**Screening crystals that contain aluminium by minimum direct gap**

Among 10 crystals that contain aluminium, I search for a minimum direct gap of 2.8 eV within 0.1 eV, using PBEsol in GPAW 26.7.0 for one candidate after another. Before these calculations, the structures were relaxed with PBE.

I already have the mean atomic mass for every candidate, as listed here.

| candidate | structure | mean atomic mass (u) |
|---|---|---|
| Al3SbAs2O12 | C2 | 30 |
| AlGa2N3 | P3m1 | 35 |
| Al3InB2N6 | P3m1 | 25 |
| HgAl2Se4 | spinel | 81 |
| ScAlO3 | I4/mcm | 24 |
| Al3InO6 | R3 | 29 |
| Y3Al3In2N8 | Cm | 43 |
| Al2InAs3 | P3m1 | 66 |
| Mg2NbAlS6 | R3 | 36 |
| SrAl2SnO6 | R32 | 36 |

Among crystals that contain aluminium, those with a higher mean atomic mass have mostly shown a smaller minimum direct gap in earlier results. I relied on this when selecting candidates.

My first calculation is for SrAl2SnO6 and gives 0.7 eV.

That is too low, so I take a crystal with a lower mean atomic mass next: ScAlO3, with 24 u. It gives 2.8 eV.

This crystal meets the target of 2.8 eV, which ends the search.